The goal was to find, among 12 crystals that contain mercury, a crystal with an effective hole mass of 0.331 mₑ, give or take 0.010 mₑ. Candidates were calculated one by one with PBEsol+D3(BJ) in SIESTA. For each candidate, the band gap was known from previous calculations. These values are collected in the following table.

```
candidate    structure  band gap (eV)
Mg2Hg2Se3S        Fmm2            0.9
Cd3HgSe2S2        Pmm2            0.5
Zn2HgTe2Se       I-4m2            0.4
MgHgSe2          P-4m2            0.8
Cd4HgSe5         I-4m2            0.3
Zn3HgSe2S2        Pmm2            0.9
Mg3BeHg3Te7        R3m            0.6
Zn2HgSeS2           Cm            1.0
Mg3BeHg3S7         R3m            0.7
MgHgS2           P-4m2            1.4
Mg2Hg2SeS3        Fmm2            1.2
Mg2HgTe2Se       I-4m2            1.0
```

Among crystals that contain mercury, a larger band gap had mostly gone together with a larger effective hole mass in earlier results. The search made use of this.

The calculation for Zn2HgSeS2, the first candidate, gave 0.234 mₑ. With the result too low, the next pick was MgHgS2, whose band gap was larger at 1.4 eV. It gave 0.372 mₑ. Fitting a straight line to the two latest results gave a band gap of about 1.3 eV. The nearest remaining candidate, Mg2Hg2SeS3 with 1.2 eV, yielded 0.331 mₑ. That was close enough to 0.331 mₑ, so this crystal was the one the search had been looking for. It took three runs.